Target: a phonon-limited electron mobility at 300 K along the stress of 518.19 cm²/(V s) (tolerance 5.00 cm²/(V s)) for GaP (zinc blende), adjusted through the strain along [001] under uniaxial stress. Method: r2SCAN, VASP. For the mobility, the bands were fitted to HSE06 in VASP, and the electron–phonon couplings come from a GGA in Quantum ESPRESSO. The computed settings are restricted to 0, +1.5, +3 and +4.5 %.

At 0 %, the first calculation yields 287.50 cm²/(V s). An end setting was used first and its value is too low. Only one side is left to search, and +3 % comes next, with 505.09 cm²/(V s). The value approached the target but did not reach it. The next run, at +4.5 %, yields 518.05 cm²/(V s). The result agrees with the target of 518.19 cm²/(V s) within the tolerance, so no further runs were made.